At which biaxial strain in the (001) plane does the density of Ti2Ag (I4/mmm) come to 6.43 g/cm³, within 0.01 g/cm³? This is answered by PBE calculations carried out in SIESTA 5.4.2. Results can be obtained at -1.5, 0, +1.5 and +3 % and at no intermediate or additional settings.

The calculation at 0 % yields 6.47 g/cm³. It is known that stretching a crystal usually lowers its density. With the current value too high, +1.5 % was therefore chosen next, and 6.43 g/cm³ was obtained. Since the target is reached within the tolerance, the search is complete.